### Mean nearest-neighbour distance of TaWS4 (single layer) as a function of biaxial strain in its plane

At which biaxial strain in its plane does the mean nearest-neighbour distance of TaWS4 (single layer) come to 2.4533 Å, within 0.0020 Å? Calculations with PET-MAD-S 1.6 in UPET give the answer. Calculations are available only at the following settings: 0, +1.5, +3 and +4.5 %.

The first run, at 0 %, gives 2.4307 Å. At this point the result is too low. It is known that stretching a crystal usually moves its atoms apart. The search therefore continues with +1.5 %, and the value becomes 2.4419 Å. Drawing a straight line through the last two results, we expect the target at about +3.0 %. The run at +3 %, the nearest setting we can use, gives 2.4533 Å. This meets the target within the tolerance. In total the search took three runs.

Here are all the runs from this section, in the order they were made.

| strain (%) | mean nearest-neighbour distance (Å) |
|---|---|
| 0 | 2.4307 |
| 1.5 | 2.4419 |
| 3 | 2.4533 |